The 13 crystals of space group R-3m considered here are calculated one at a time with PBEsol in VASP, until one gives a refractive index of 1.970 within 0.040. Earlier calculations give the band gap of every candidate, as set out in the following table.

| candidate | band gap (eV) |
|---|---|
| SrMgSe2 | 2.15 |
| CsScSe2 | 1.15 |
| CsLaS2 | 2.34 |
| K2ZnC2O6 | 2.88 |
| MgHgO2 | 1.85 |
| KICl2 | 2.10 |
| Sr2AsBr | 1.28 |
| BaMgC2O6 | 3.99 |
| Ca2NCl | 2.24 |
| Sr2CuBrO2 | 2.37 |
| ScAlIn2N4 | 1.69 |
| CaPbF4 | 4.48 |
| KCu3O2 | 1.25 |

The choice is guided by earlier results for crystals of space group R-3m, in which a larger band gap is mostly accompanied by a lower refractive index.

The search begins with CsScSe2, which gives 2.639. The result exceeds the target. The next candidate is therefore K2ZnC2O6, whose band gap is larger at 2.88 eV, and it yields 1.690. Drawing a straight line through the two latest results gives a band gap of roughly 2.37 eV. Sr2CuBrO2, with 2.37 eV, is nearest among those remaining and returns 1.976. The result falls within the tolerance of the target, so this is the crystal being sought.